**Tuning the volume per atom of GaAs (zinc blende) by biaxial strain in the (001) plane**

The aim here is a volume per atom of 20.965 Å³ for GaAs (zinc blende), accurate to 0.050 Å³, and the setting to vary is the biaxial strain in the (001) plane. All runs use PET-OMAD-S+D3(BJ) in UPET. We should keep in mind that runs can only be made at the following settings: -4.5, -3, -1.5 and 0 %.

The first run, at 0 %, gives 21.996 Å³. The value so far is too high. Since stretching a crystal usually gives it more volume, the next setting should lie on the side this indicates, and so we take -1.5 %, which gives 21.662 Å³. If we draw a straight line through the last two points, it meets the target near -4.6 %. We take -4.5 %, the closest setting we have, and obtain 20.958 Å³. That meets the tolerance, and we can stop after three runs.